Task: find the pressure at which the lattice parameter c of Cs2Ni3P2I2 (Fmm2) reaches 10.8742 Å within 0.0003 Å, using PBEsol calculations in VASP. The calculations can be run at 0, 0.5, 1 and 2 GPa and at no other setting.

A first run at 0 GPa yields 10.8733 Å. With the extreme setting the value is too low, which leaves settings on one side only. 0.5 GPa comes next and gives 10.8749 Å. Result: no setting found. 10.8742 Å falls between the values for 0 GPa and 0.5 GPa. Closest: 0.5 GPa (10.8749 Å). Straight-line estimate: about 0.28 GPa.